Here there are 16 bismuth-doped crystals that contain tin, and the goal is the one whose change in volume per atom comes to 1.44 %, within 0.20 %. Each candidate is calculated separately with r2SCAN, using the unnamed code.

The earlier calculations give us the distance to the site's neighbours of every candidate, as the table shows:

| candidate | crystal structure | defect | mean distance to neighbours (Å) |
|---|---|---|---|
| RhSn2 | I4/mcm | Bi-doped, cell of 24 atoms | 3.273 |
| MoSiSn | P3_212 | Bi-doped, cell of 27 atoms | 2.893 |
| Ba2SnO4 | I4/mmm | Bi-doped, cell of 35 atoms | 2.203 |
| Si2Ge3Sn | P3m1 | Bi-doped, cell of 24 atoms | 2.712 |
| Si4GeSnC4 | I-4 | Bi-doped, cell of 40 atoms | 2.486 |
| HfSn3S8 | R-3m | Bi-doped, cell of 48 atoms | 2.593 |
| SnPb5Te4S2 | Pm | Bi-doped, cell of 24 atoms | 3.107 |
| GeSn2Te4 | P-1 | Bi-doped, cell of 35 atoms | 3.138 |
| Ge2Sn4Te3Se3 | Pm | Bi-doped, cell of 24 atoms | 3.076 |
| LaNiAuSn2 | Cmme | Bi-doped, cell of 30 atoms | 2.857 |
| Sr2SnO4 | Cmce | Bi-doped, cell of 28 atoms | 2.196 |
| Sn4TeSe2S5 | Cm | Bi-doped, cell of 24 atoms | 2.884 |
| In3Au2Sn | R3m | Bi-doped, cell of 24 atoms | 2.943 |
| SrSnS3 | Pnma | Bi-doped, cell of 40 atoms | 2.741 |
| Si2GeSnC2 | I-4m2 | Bi-doped, cell of 30 atoms | 2.516 |
| Si9Sn5 | R3m | Bi-doped, cell of 42 atoms | 2.759 |

We lean on earlier results for bismuth-doped crystals that contain tin here, which show that those with a larger distance to the site's neighbours mostly have a smaller change in volume per atom.

First up is Bi-doped HfSn3S8, which gives 3.01 %. The value lies above the target. A crystal with a larger distance to the site's neighbours should help, so Bi-doped MoSiSn (2.893 Å) is next, giving 1.55 %. That settles it: this crystal is the one we were looking for.